This section records a search among 14 crystals of space group Cmcm for one with a heat capacity at 300 K of 21.77 J/(K·mol of atoms), within 0.30 J/(K·mol of atoms). Each candidate was calculated in turn with PET-OMAD-S in UPET. The mean atomic mass of each candidate is already known and is listed below.

| candidate | mean atomic mass (u) |
|---|---|
| TiSi2 | 35 |
| VAlB | 30 |
| ZrSi | 60 |
| SrCaZnN2 | 44 |
| CaSn | 79 |
| YSi | 58 |
| YGa | 79 |
| ScVO4 | 27 |
| SrSn | 103 |
| TiAl2 | 34 |
| CaGa | 55 |
| BaSn | 128 |
| HfPt | 187 |
| HfSi | 103 |

I relied on a trend seen in earlier results for crystals of space group Cmcm: where the mean atomic mass is higher, the heat capacity at 300 K is mostly higher as well.

I started with ZrSi, which gives 22.26 J/(K·mol of atoms). Since the result is too high, the next candidate has a lower mean atomic mass. I chose CaGa (55 u), which gives 24.91 J/(K·mol of atoms). The result for CaGa moved away from the target, against the rule of thumb, so the mean atomic mass is not all that counts. I continue the search. Since the result is too high, the next candidate has a lower mean atomic mass. I chose ScVO4 (27 u), which gives 18.45 J/(K·mol of atoms). The linear estimate from the last two results is a mean atomic mass of about 41 u. Among the remaining crystals, SrCaZnN2 with 44 u is nearest, and its result is 21.81 J/(K·mol of atoms). So this is the crystal that the search was meant to find, reached after four runs.